**Locating the strain along [111] under uniaxial stress at which PbTe (rock salt) attains a prescribed mean nearest-neighbour distance**

This section follows a search for the strain along [111] under uniaxial stress that gives PbTe (rock salt) a mean nearest-neighbour distance of 3.2583 Å, within 0.0007 Å, the mean nearest-neighbour distance being calculated with r2SCAN+rVV10 in VASP. Runs are possible at no settings other than 0, +1.2, +2.4 and +3.6 %, so the question can be answered only to within the spacing of this set.

We begin at 0 %, where the calculation gives 3.2492 Å. It is known that stretching a crystal usually moves its atoms apart. With the current value too low, this fixes the side on which the search must continue, and the run with +1.2 % returned 3.2534 Å.

The last two runs, joined by a straight line, suggest that the target is reached at about +2.6 %. We therefore take +2.4 %, the nearest setting, and obtain 3.2580 Å. This meets the target 3.2583 Å within the tolerance, which concludes the search after three runs.